**Choosing the pressure to tune the lattice parameter a of CeO2 (fluorite)**

We searched for the pressure that brings the lattice parameter a of CeO2 (fluorite) to 5.397 Å within 0.004 Å, using r2SCAN in GPAW. We can run at 0, 2.5, 5 and 10 GPa and at no other setting.

The first run, at 0 GPa, gives 5.445 Å. The current value is too high. Pressure usually shortens the lattice parameters, so 2.5 GPa is the next choice, and it gives 5.422 Å. From a straight line through the last two runs, the estimate is 5.2 GPa. The run at 5 GPa, nearest to it, gives 5.400 Å. This lies close enough to the target of 5.397 Å, and the search is complete after three runs.